### Selection from crystals of 5 elements for a given mean nearest-neighbour distance

Goal: among 12 crystals of 5 elements, one with a mean nearest-neighbour distance of 2.867 Å, within 0.040 Å. Candidates run one by one with PBEsol in GPAW 26.7.0.

Known mean atomic mass of the candidates:

| candidate | mean atomic mass (u) |
|---|---|
| MgZn2Al2Si3N8 (Pm) | 25.3 |
| ZnCdSiGeO6 (Pc) | 37.4 |
| ZrHfTiSiO8 (Imm2) | 39.5 |
| NaSc2AgTe3Se (P4/mmm) | 85.3 |
| AlGaIn4Sb2As4 (C2) | 91.6 |
| Ba4Cu4SbAsP2 (Imm2) | 88.5 |
| Zn2CdHg2PbS6 (P1) | 87.0 |
| LaTaSiGeO8 (I-4m2) | 45.7 |
| CsRbInAuCl6 (F-43m) | 74.3 |
| KCdHCO3 (P-6m2) | 30.4 |
| V2FeCoNi6Pd6 (I-42m) | 75.5 |
| Ga2In6Te6SeS (P1) | 106.6 |

Among crystals of 5 elements, a higher mean atomic mass has mostly gone with a larger mean nearest-neighbour distance in earlier results. The choice follows this.

Start with MgZn2Al2Si3N8. Its mean nearest-neighbour distance is 1.812 Å. The result is too low, so Zn2CdHg2PbS6 follows, its mean atomic mass higher at 87.0 u. Result 2.444 Å. The value lies below the target, and a candidate with a higher mean atomic mass is taken: AlGaIn4Sb2As4 (91.6 u), which gives 2.595 Å. That is too low, so the next candidate has a higher mean atomic mass: Ga2In6Te6SeS, with 106.6 u. It gives 2.875 Å. It is within tolerance, so this is the crystal sought.